The goal is a transverse speed of sound of 3.12 km/s, within 0.07 km/s, and the candidates are 13 crystals of space group R32. Calculations with PET-OMat-S in UPET 0.3.1 are done for one candidate at a time. The following table gives the mean nearest-neighbour distance of the candidates, based on earlier calculations.

| candidate | mean nearest-neighbour distance (Å) |
|---|---|
| Ti3Al2W3 | 2.59 |
| AlMo2N3 | 2.09 |
| Mn2FeTe3 | 2.77 |
| Cr3Ga2Mo3 | 2.45 |
| Co5Os | 2.49 |
| Nb5Mo3 | 2.66 |
| Hf3Ti3N4 | 2.16 |
| K3ZnHg2Sb3 | 3.07 |
| Ba3SrSi8 | 2.75 |
| TaW2N3 | 2.21 |
| Ni3SeS | 2.27 |
| Ta5Mo3 | 2.67 |
| K3Zn2HgSb3 | 3.03 |

In earlier results for crystals of space group R32, the mean nearest-neighbour distance and the transverse speed of sound mostly move in opposite directions, so that a larger mean nearest-neighbour distance tends to mean a lower transverse speed of sound. The candidates are picked with this in mind. The first candidate is Cr3Ga2Mo3, and its transverse speed of sound comes out at 3.34 km/s. Since the value is too high, the next choice is Ti3Al2W3, with a larger mean nearest-neighbour distance of 2.59 Å. The result is 2.61 km/s. A linear estimate from the last two results places the target near a mean nearest-neighbour distance of 2.49 Å. The closest remaining candidate is Co5Os (2.49 Å), which gives 3.11 km/s. The result lies within the tolerance, which makes this the crystal the search set out to find.